The goal is to find which of 15 oxygen vacancies in crystals that contain oxygen has a defect formation energy of 5.0 eV, within 0.1 eV. The defect formation energy is calculated with PBE in the unnamed code, one candidate at a time.

The next table shows one value per candidate. It is the maximum shift of a host atom, taken from earlier calculations.

| candidate | crystal structure | defect | max. shift of a host atom (Å) |
|---|---|---|---|
| Zr4HfO10 | I4/m | O vacancy (next to 4 Zr), cell of 44 atoms | 0.496 |
| FeAgC2O6 | R-3 | O vacancy, cell of 29 atoms | 0.609 |
| NiAgO2 | R-3m | O vacancy, cell of 27 atoms | 0.251 |
| InCuO2 | R-3m | O vacancy, cell of 27 atoms | 0.400 |
| ScGa3O6 | Cm | O vacancy (next to 2 Ga and 1 Sc), cell of 29 atoms | 0.569 |
| ZrHf3O8 | I-42m | O vacancy (next to 1 Hf and 1 Zr), cell of 23 atoms | 0.288 |
| Li4SiO4 | P-1 | O vacancy (site 2 of 4), cell of 53 atoms | 0.170 |
| GaBiO3 | R3c | O vacancy, cell of 29 atoms | 0.609 |
| Ca4BiPO | I4mm | O vacancy, cell of 34 atoms | 0.087 |
| MgZn5O6 | P3m1 | O vacancy (site 1 of 6), cell of 35 atoms | 0.279 |
| Ba3Ti2TaO9 | P-3m1 | O vacancy (next to 1 Ta and 1 Ti), cell of 29 atoms | 0.131 |
| LuScSi2O7 | C2 | O vacancy (site 3 of 4), cell of 32 atoms | 0.317 |
| Mg2SiO4 | spinel | O vacancy, cell of 55 atoms | 0.082 |
| SrWO4 | I4_1/a | O vacancy, cell of 23 atoms | 0.246 |
| Sr3Ti2O7 | I4/mmm | O vacancy (site 3 of 3), cell of 47 atoms | 0.241 |

The choice of candidate follows earlier results. For oxygen vacancies in crystals that contain oxygen, the defect formation energy mostly falls as the maximum shift of a host atom rises. First, the O vacancy in Ba3Ti2TaO9 is calculated. The result is 6.1 eV. Since the value is too high, the search moves to a larger maximum shift of a host atom. The next candidate is the O vacancy in MgZn5O6, with 0.279 Å. It gives 3.7 eV. I drew a straight line through the last two results. It meets the target at a maximum shift of a host atom of roughly 0.199 Å. The O vacancy in Li4SiO4 is nearest to this, with 0.170 Å, and gives 6.0 eV. From the last two results, a straight line points to a maximum shift of a host atom near 0.217 Å. Among those left, the O vacancy in Sr3Ti2O7 has the closest value, 0.241 Å. The calculation gives 4.9 eV. The result lies within the tolerance. This crystal is the answer, found after four runs.